## Target electronic permittivity: a search among crystals of three elements

Among 10 crystals of three elements, we look for one whose electronic permittivity lies within 0.2 of 6.6. The calculations use the unnamed code at the PBEsol level, one candidate at a time.

Values of band gap from earlier calculations are available for all candidates:

```
candidate           band gap (eV)
ScAgSe2 (I-42d)              1.54
HfTi3O8 (P-42m)              2.48
Na2MoO4 (spinel)             4.45
Ba3As2O8 (R-3m)              4.32
ZnSiO3 (R3c)                 3.72
Cs5RbI6 (P-3m1)              3.88
NbSbO4 (P2_1/c)              2.09
ScSbO3 (R3m)                 3.29
SrCu2O2 (I4_1/amd)           1.73
AlBN2 (Pmc2_1)               3.94
```

The search draws on a trend seen in earlier results for crystals of three elements, where a larger band gap mostly comes with a lower electronic permittivity. We begin with Ba3As2O8, which gives 3.6. As the value falls short of the target, a crystal with a smaller band gap is chosen next. This is HfTi3O8, at 2.48 eV, and the result is 7.1. As the value exceeds the target, a crystal with a larger band gap is chosen next. This is ScSbO3, at 3.29 eV, and the result is 4.9. The search ends here without a match. On the basis of the results so far and the rule guiding the search, the wanted crystal should have a band gap between 2.48 eV and 3.29 eV, but none of the candidates not yet calculated falls in that range. The closest result was that of HfTi3O8, at 7.1.